We have 11 crystals of space group C222 and want one whose band gap is 0.692 eV, plus or minus 0.100 eV. One candidate at a time, we calculate it with PBEsol in the unnamed plane-wave code. So before starting, here is the formation energy of each candidate, as found in earlier calculations.

```
candidate    formation energy (eV/atom)
In2AuSn2                         -0.136
ZrSi4GeO12                       -2.680
Cd4AuPd3Pb4                      -0.180
ZrHfSi2O8                        -2.958
Ga2InN3                          -0.343
NiCuSn8                          -0.095
Al5InP6                          -0.513
Ti2TaSi4Ge2                      -0.568
TiNb2Si6                         -0.674
Al5InSb6                         -0.111
Al5InAs6                         -0.393
```

We can lean on what is known for crystals of space group C222. There, those with a higher formation energy have mostly shown a smaller band gap, and this guides the choice. So we try Al5InP6 first, and the band gap is 1.493 eV. Too high. We go to a higher formation energy and take NiCuSn8, whose formation energy is -0.095 eV/atom. That gives 0.000 eV. The linear estimate says a formation energy of about -0.289 eV/atom. The best match left is Ga2InN3, with -0.343 eV/atom, and it comes out at 0.701 eV. This result falls within the tolerance, which makes this crystal the one being looked for.